## Search over share of Ge replaced by Si for a wanted density of Ge5SnN8 (Pm)

For Ge5SnN8 (Pm), the share of Ge replaced by Si was sought at which the density equals 4.09 g/cm³, within 0.07 g/cm³. The answer was obtained from r2SCAN calculations in VASP. Only 0, 40, 60, 80 and 100 % are available as settings for these runs.

The first run, at 80 %, gave 4.23 g/cm³.
Too high a value was obtained, and one run does not show which way to go. A second run at 60 % gave 4.58 g/cm³.
The direction was wrong, so the search turned to the other side, to 100 %, which gave 3.90 g/cm³.
The search ended without a suitable setting. The results for 80 % and 100 %, which are neighbours among the available settings, enclose the target of 4.09 g/cm³, yet both lie outside the tolerance. 80 % comes closest, at 4.23 g/cm³, and linear interpolation between the two gives about 88 % for the target.